Picking a crystal by band gap among crystals that contain aluminium

We search 11 crystals that contain aluminium for a band gap of 0.400 eV, within 0.050 eV, using PBE calculations in SIESTA 5.4.2, one candidate after another.

Earlier calculations give the formation energy of each candidate, listed in the table below.

```
candidate    structure  formation energy (eV/atom)
Al5Ni2Cu3       P4/mmm                      -0.369
AlFe3Co4         Im-3m                      -0.210
Al2In3As5           Cm                      -0.348
Al5Ga2As5P2        R3m                      -0.500
Al6Cu5Ir          Pmmm                      -0.323
AlGa3As2P2          Cm                      -0.420
Al2Ga3InN6        P3m1                      -0.775
TaAlO4           I-4m2                      -2.888
AlGa4Sb3AsP         P1                      -0.236
Al3Ni3CuPt        P4mm                      -0.598
TiNbAl5W        P4/mmm                      -0.230
```

For crystals that contain aluminium, the formation energy and the band gap mostly move in opposite directions in earlier results, with a higher formation energy going with a smaller band gap. The choice below follows this. The first candidate is Al5Ga2As5P2, with a band gap of 1.222 eV. The result is too high, so the search moves to a higher formation energy. For AlFe3Co4, with -0.210 eV/atom, the value is 0.000 eV. Taking a straight line through the last two points, the target falls at a formation energy of about -0.305 eV/atom. Nearest among the rest is Al6Cu5Ir at -0.323 eV/atom, giving 0.000 eV. That is too low, so the next candidate should have a lower formation energy: AlGa3As2P2, with -0.420 eV/atom. It gives 0.892 eV. With the value above the target, Al2In3As5 is chosen for its higher formation energy of -0.348 eV/atom. It yields 0.374 eV. Here the search ends, since this is the crystal we wanted.